The aim is to find the share of S replaced by Te at which the lattice parameter a of MgCd2S3 (Imm2) reaches 7.6640 Å, to within 0.0400 Å. The lattice parameter a is calculated with PET-MAD-S 1.6 in UPET. Calculations are available only at the following settings: 0, 33.3, 66.7, 83.3 and 100 %.

The first setting tried is 83.3 %, and the value there is 7.8176 Å. That exceeds the target, but one point alone does not indicate which way to go. A second run at 33.3 % gives 7.3784 Å. The last two runs, joined by a straight line, point to about 66 %. The nearest setting that can be used is 66.7 %, giving 7.6663 Å. This is within the tolerance, and the search ends after three runs.